## Matching a target ionisation energy within films with (11-20) faces

This brief looks among 11 films with (11-20) faces for one with an ionisation energy of 4.89 eV, with a tolerance of 0.05 eV. Runs use rSCAN in GPAW, one candidate at a time. The crystal structures were relaxed beforehand with PBEsol.

The table below lists the band gap of every candidate, taken from earlier calculations.

```json
[
  {"candidate": "AlP(11-20)", "crystal structure": "wurtzite", "film": "11.6 Å", "band gap (eV)": 2.136},
  {"candidate": "Si2Ge(11-20)", "crystal structure": "P3m1", "film": "3.9 Å, H-capped", "band gap (eV)": 2.389},
  {"candidate": "CsNbF6(11-20)", "crystal structure": "R-3", "film": "12.0 Å", "band gap (eV)": 5.953},
  {"candidate": "Zn5Si5Te2C5S3(11-20)", "crystal structure": "–", "film": "8 Å, Te at the surface", "band gap (eV)": 0.811},
  {"candidate": "Zn3Te2S(11-20)", "crystal structure": "P3m1", "film": "8.3 Å", "band gap (eV)": 2.293},
  {"candidate": "AlGaInP3(11-20)", "crystal structure": "P3m1", "film": "7.9 Å", "band gap (eV)": 1.614},
  {"candidate": "SiGe(11-20)", "crystal structure": "R-3m", "film": "5.9 Å, H-capped", "band gap (eV)": 1.734},
  {"candidate": "ZnHgTeSe(11-20)", "crystal structure": "P3m1", "film": "4.3 Å", "band gap (eV)": 2.303},
  {"candidate": "InCuTeS(11-20)", "crystal structure": "R3m", "film": "8.4 Å", "band gap (eV)": 0.361},
  {"candidate": "InN(11-20)", "crystal structure": "wurtzite", "film": "5.3 Å", "band gap (eV)": 0.612},
  {"candidate": "Ge(11-20)", "crystal structure": "P6_3/mmc", "film": "8.0 Å, H-capped", "band gap (eV)": 1.694}
]
```

Within films with (11-20) faces, earlier results link a larger band gap to a higher ionisation energy in most cases. I let this steer the search.

1. Starting with Si2Ge(11-20), I obtain 5.24 eV.
2. Too high. I pick AlP(11-20), with a smaller band gap of 2.136 eV, and get 6.11 eV.
3. The result of AlP(11-20) moved away from the target, against the rule of thumb, so the band gap is not all that counts. Since the result is too high, Zn5Si5Te2C5S3(11-20) is chosen next for its smaller band gap of 0.811 eV, and it gives 4.70 eV.
4. Too low. I pick Ge(11-20), with a larger band gap of 1.694 eV, and get 4.88 eV.

The result is close enough to 4.89 eV. I take this crystal as the answer.